Calculations with PBEsol in Quantum ESPRESSO are used to locate the pressure at which AlGaO3 (R-3) has a volume per atom of 9.03 Å³, within 0.01 Å³. Calculations are available only at 0, 1.5, 3 and 4.5 GPa.

The initial run is made at 0 GPa and gives 9.15 Å³.
So far the value is too high. It is known that pressure lowers the volume per atom. The next run accordingly used 1.5 GPa and obtained 9.09 Å³.
A linear estimate from the last two runs places the target near 3.0 GPa. The closest setting that can be used is 3 GPa, and it yields 9.03 Å³.
This satisfies the tolerance around the target 9.03 Å³, and the search concludes after three runs.